Calculations with PBE in SIESTA 5.4.2 are used to find the thickness of a film with (001) faces for which MgTa2O6 (P4_2/mnm) attains a minimum direct gap of 2.608 eV, to within 0.020 eV. The geometries used here had been obtained beforehand by relaxation with PBEsol. The settings considered here are restricted to 4.6, 9.2, 13.8 and 18.4 Å.

The first run, at 13.8 Å, yields 2.671 eV. Since the value is too high and the direction of change is not yet known, a second calculation is carried out at 9.2 Å, yielding 2.614 eV. With 2.614 eV at 9.2 Å, the target is met within the tolerance.